Which of 16 crystals of three elements has a density of 6.1 g/cm³, within 0.2 g/cm³? To answer this, the density is calculated for one candidate at a time with PBE in VASP 6.6.1. Each candidate is listed below together with its mean atomic mass, which is already known.

| candidate | structure | mean atomic mass (u) |
|---|---|---|
| Na6Cd2Mo | P6/mmm | 51 |
| Hf3SnS4 | Pmmm | 98 |
| Ag2SiAs2 | P6/mmm | 79 |
| Cs4ErTe | P6mm | 138 |
| Mg4Ge3N | P-3m1 | 41 |
| Zn2SnN2 | P6/mmm | 55 |
| SrHfSn3 | R-3m | 124 |
| CsHf2Os | P6_3/mmc | 170 |
| Y2GeS | I4/mmm | 71 |
| Al2Ga3P5 | P1 | 42 |
| RbGe2Sb3 | P6_3/mmc | 99 |
| Hg2SbI | P6/mmm | 162 |
| HfSn2Se6 | P1 | 99 |
| Ca3TlRh | P4mm | 86 |
| Mg3ZnTe4 | P3m1 | 81 |
| Si2Ge2P | P6/mmm | 46 |

The choice is guided by earlier results for crystals of three elements: within that group, those with a higher mean atomic mass mostly show a higher density.

The first calculation, for Ca3TlRh, yields 4.7 g/cm³. Too low, so the search moves to a higher mean atomic mass. RbGe2Sb3, at 99 u, yields 5.5 g/cm³. That falls short, so the next candidate is SrHfSn3, with a higher mean atomic mass of 124 u. The calculation gives 6.2 g/cm³. That is within the tolerance: SrHfSn3 gives 6.2 g/cm³, and three runs were needed in all.